We wanted to find the biaxial strain in the (001) plane at which LuNbSi2O8 (I-4m2) had a strain normal to the plane of 2.0 %, give or take 0.2 %. For that we ran PBE in CP2K 2026.2. Only the settings -3, -1.5, +1.5 and +3 % are admissible for the calculations.

To begin with we ran at +1.5 %, and the result was -0.8 %. Since a crystal that is stretched in a plane usually gets thinner across it, and our value was too low, we went to -3 % next. It came out at 2.0 %. That was within the tolerance, so we stopped there.